Target net spin moment per atom: a search over crystals that contain chromium

Target: a net spin moment per atom of 1.34 μB, within 0.02 μB, among 11 crystals that contain chromium. Candidates are computed one by one using PBE in VASP. Below are the mean nearest-neighbour distances of the candidates, as found in earlier calculations.

| candidate | structure | mean nearest-neighbour distance (Å) |
|---|---|---|
| CrCd2O4 | I4/mmm | 2.0059 |
| TaV4CrO12 | Cmmm | 1.9176 |
| Ti2CrN3 | Immm | 2.0796 |
| Ti2Cr2MoN5 | R3m | 2.0873 |
| CrBrCl | P4/nmm | 2.8031 |
| CrTlS2 | R3m | 2.5870 |
| Zr4Cr2C3N3 | P4mm | 2.1294 |
| CrGa8W | C2/m | 2.6694 |
| CrNiTe2 | R3m | 2.5402 |
| KCrSe2 | R-3m | 2.7586 |
| NbCrN2 | P3m1 | 1.9371 |

Following earlier results for crystals that contain chromium, in which a larger mean nearest-neighbour distance mostly came with a larger net spin moment per atom, the choice is made accordingly. The search begins with KCrSe2, at 0.75 μB. Too low. Next is CrBrCl, with the larger mean nearest-neighbour distance of 2.8031 Å, giving 1.33 μB. The target, 1.34 μB, is met within tolerance, so the search ends with this crystal after two runs.